Calculations with PBE in CP2K determine the biaxial strain in its plane at which GeSn2Se6 (single layer) has a mean nearest-neighbour distance of 2.671 Å, to within 0.004 Å. Runs are available only at 0, +1.5, +3 and +6 %.

The first run, at 0 %, gives 2.652 Å. Stretching a crystal usually moves its atoms apart. With the value too low, the next run uses +1.5 % and gives 2.669 Å. This is within tolerance. The search ends.